The question addressed was at what biaxial strain in the (001) plane the strain normal to the plane of PbTe (rock salt) would be -0.157 %, with a tolerance of 0.010 %. It was answered by a series of WC calculations in GPAW 26.7.0. The calculations were restricted to -2, -1, +1 and +2 %, and no other settings were available.

The initial setting was -2 %, for which 0.142 % was obtained. The current value was too high, and because a crystal that is stretched in a plane usually gets thinner across it, the search turned to the side this implied. At -1 % the result was 0.073 %. A linear estimate from the last two runs placed the target near +2.3 %. The run was made at the closest available setting, +2 %, and gave -0.158 %. This met the target of -0.157 % within the tolerance, and no further runs were made.